Using VASP with PBEsol, runs at several settings were made to find the biaxial strain in the (001) plane at which the Fermi velocity of TiCu (P4/nmm) is 3.744 ×10⁵ m/s, within 0.010 ×10⁵ m/s. Only the settings 0, +1, +2 and +3 % were available for the runs.

A first run was made at +2 % and gave 3.772 ×10⁵ m/s. This is too high, and one run alone does not show which way to go, so a second run was made at 0 %, which gives 3.928 ×10⁵ m/s.

Because the last step was in the wrong direction, +3 %, on the opposite side, was tried next, and it gives 3.721 ×10⁵ m/s. Neither +2 % nor +3 % meets the tolerance, although the target of 3.744 ×10⁵ m/s lies between their results and the two settings are neighbours. The closest result is 3.721 ×10⁵ m/s, from +3 %. Drawing a straight line between both results gives about +2.5 % for the target.